Here is the search for a Debye temperature of 213 K, within 10 K, among 10 crystals that contain tantalum. The Debye temperature was calculated for one candidate at a time, with SevenNet-0 in SevenNet 0.13.0. The mean atomic mass of every candidate is already known and is listed below.

```json
[
  {"candidate": "Ti2TaPd3Si3", "structure": "Amm2", "mean atomic mass (u)": 76},
  {"candidate": "Ta2NbVO8", "structure": "C222", "mean atomic mass (u)": 53},
  {"candidate": "Li2TaBiO6", "structure": "R3", "mean atomic mass (u)": 50},
  {"candidate": "TaVSi2Ge2", "structure": "C2", "mean atomic mass (u)": 72},
  {"candidate": "TaW2Mo", "structure": "F-43m", "mean atomic mass (u)": 161},
  {"candidate": "TaW6", "structure": "C2/m", "mean atomic mass (u)": 183},
  {"candidate": "TaMo3C4", "structure": "Pm-3m", "mean atomic mass (u)": 65},
  {"candidate": "TaNb3O8", "structure": "P2/m", "mean atomic mass (u)": 49},
  {"candidate": "BaNaTa2O6", "structure": "P4/mmm", "mean atomic mass (u)": 62},
  {"candidate": "ZrTaMo", "structure": "Cmmm", "mean atomic mass (u)": 123}
]
```

I chose candidates with one trend in mind: in earlier results for crystals that contain tantalum, those with a higher mean atomic mass tend to have a lower Debye temperature.

BaNaTa2O6 was calculated first and gave a Debye temperature of 472 K. Since the result is above the target, I picked TaW6, whose mean atomic mass is higher, at 183 u. It came out at 186 K. Going by a straight line through the last two results, the target should lie at a mean atomic mass near 172 u. I chose TaW2Mo (161 u), the closest of those not yet tried, and got 213 K. This crystal fits the target, so no further candidates needed checking.